Out of 8 crystals that contain barium, we want one whose minimum direct gap comes to 1.9 eV, with a tolerance of 0.1 eV. The minimum direct gap is computed with optB88-vdW in VASP 6.6.1, one candidate after another. We did not relax the structures with the same method. They had already been relaxed with PBE. The table below lists the mean atomic mass of each candidate, which is already known.

<table>
<tr><th>candidate</th><th>structure</th><th>mean atomic mass (u)</th></tr>
<tr><td>BaCaZr2O6</td><td>P4/mmm</td><td>45.59</td></tr>
<tr><td>BaSnO3</td><td>cubic perovskite</td><td>60.81</td></tr>
<tr><td>Ba2YInTe5</td><td>Cmc2_1</td><td>124.04</td></tr>
<tr><td>Ba2TiSnO6</td><td>P4/mmm</td><td>53.72</td></tr>
<tr><td>Ba2ZrTiO6</td><td>P4/mmm</td><td>50.97</td></tr>
<tr><td>Ba2TaBiO6</td><td>Fm-3m</td><td>76.06</td></tr>
<tr><td>Ba3Ti2SnO9</td><td>P4/mmm</td><td>51.36</td></tr>
<tr><td>Ba2TiSnO6</td><td>Pmm2</td><td>53.72</td></tr>
</table>

The choice is guided by what earlier results show for crystals that contain barium: where the mean atomic mass is higher, the minimum direct gap is mostly smaller. The first candidate is Ba2ZrTiO6, and its minimum direct gap comes out as 2.3 eV. Too high. We pick BaSnO3, whose mean atomic mass is higher at 60.81 u, and obtain 0.9 eV. Since the result is too low, the next candidate should have a lower mean atomic mass. We take Ba3Ti2SnO9 (51.36 u) and get 2.0 eV. With this result, the crystal we were after has been found.